This search looked for a crystal among 16 films with (110) faces whose ionisation energy came to 5.528 eV within 0.060 eV, calculating each candidate in turn with PBE in PySCF. Structural relaxation had been carried out earlier with a different method, PBEsol. Values of the band gap, taken from earlier calculations, were available for all candidates and are listed below.

| candidate | crystal structure | film | band gap (eV) |
|---|---|---|---|
| GaSb(110) | zinc blende | 4.3 Å | 0.9 |
| Pb3TeSeS(110) | I4mm | 9.3 Å | 0.7 |
| ZnSe(110) | zinc blende | 6.0 Å | 2.0 |
| Pb3TeSe2(110) | I4/mmm | 12.5 Å | 0.8 |
| PbSe(110) | rock salt | 13.1 Å | 0.8 |
| TiNiSn(110) | half-Heusler | 4.1 Å | 0.2 |
| ScIn2N3(110) | – | 11 Å, Sc at the surface | 0.6 |
| AlIn2N3(110) | – | 11 Å, Al at the surface | 0.3 |
| InAs(110) | zinc blende | 4.3 Å | 1.6 |
| Sb4Te3Se3(110) | P-1 | 7.0 Å | 0.7 |
| CdSe(110) | zinc blende | 8.6 Å | 1.5 |
| AlP(110) | zinc blende | 11.6 Å | 1.3 |
| GaIn2N3(110) | – | 11 Å, Ga at the surface | 0.4 |
| AlN(110) | zinc blende | 9.3 Å | 2.7 |
| InP(110) | zinc blende | 12.5 Å | 1.1 |
| CdTe(110) | zinc blende | 7.0 Å | 1.6 |

For films with (110) faces, earlier results showed that the ionisation energy was mostly higher where the band gap was larger. The search made use of this.

1. The search started with Pb3TeSe2(110), for which the result was 4.412 eV.
2. Since the value was below the target, the search moved to a larger band gap with ZnSe(110), at 2.0 eV, which gave 5.551 eV.

This was the crystal that had been looked for, and the search ended.